I look among 11 crystals that contain niobium for one with a formation energy of -1.622 eV/atom within 0.100 eV/atom, calculating each candidate in turn with PBE in GPAW. From earlier calculations, I already have the mean nearest-neighbour distance for every candidate:

| candidate | structure | mean nearest-neighbour distance (Å) |
|---|---|---|
| SrNbO3 | cubic perovskite | 2.196 |
| K2TaNbO6 | Fm-3m | 2.177 |
| NbVAs4 | Cm | 2.583 |
| Nb2BiPS4 | P-3m1 | 2.509 |
| HfNbSi4 | Amm2 | 2.554 |
| NbW2 | I4/mmm | 2.769 |
| Nb2BP | P6_3/mmc | 2.359 |
| Zr7Nb2 | P-6m2 | 2.929 |
| NbSO | Cmmm | 2.189 |
| NbMn | Cmmm | 2.590 |
| Ti3NbSi4 | Pmmm | 2.603 |

I chose candidates with this in mind: among crystals that contain niobium, earlier results show that the formation energy is mostly higher where the mean nearest-neighbour distance is larger.

The first candidate is Nb2BP, with a formation energy of -0.882 eV/atom.

That is too high, so I take a crystal with a smaller mean nearest-neighbour distance next: NbSO, with 2.189 Å. It gives -1.665 eV/atom.

This crystal meets the target of -1.622 eV/atom, which ends the search.